The aim is to find the strain along [010] under uniaxial stress at which Nb2O5 (C2/c) has a volume per atom of 11.983 Å³ to within 0.009 Å³, using r2SCAN in the unnamed plane-wave code. We can carry out calculations at -1.6, -0.8, 0, +0.8 and +1.6 %, and at no other settings.

At 0 % the result is 12.070 Å³. At this stage the value is too high. Given that stretching a crystal usually gives it more volume, the next setting is -0.8 %, at 12.026 Å³. From the last two runs, a linear estimate gives roughly -1.58 %. The run at -1.6 %, the closest available, yields 11.984 Å³. This is close enough to 11.983 Å³, and the search ends after three runs.